Goal: find the share of Hf replaced by Zr at which the lattice parameter a of Hf3TiS8 (single layer) is 6.125 Å, give or take 0.003 Å. The calculations are done with PBEsol in VASP 6.6.1. Only a fixed set of settings is available for runs, namely 0, 33.3, 66.7 and 100 %.

The first run, at 100 %, gives 6.178 Å. The first run already used the setting at one end of the range, and the result came out too high. That leaves only the settings on one side, so the next run uses 66.7 %, which gives 6.159 Å.

From a straight line through the last two points, the target should be at roughly 7 %. At 0 %, the nearest setting, we get 6.123 Å. That lands within the tolerance, so we are done after three runs.

Below is the complete run log for this search, in the order the runs were made.

| share replaced (%) | a (Å) |
|---|---|
| 100 | 6.178 |
| 66.7 | 6.159 |
| 0 | 6.123 |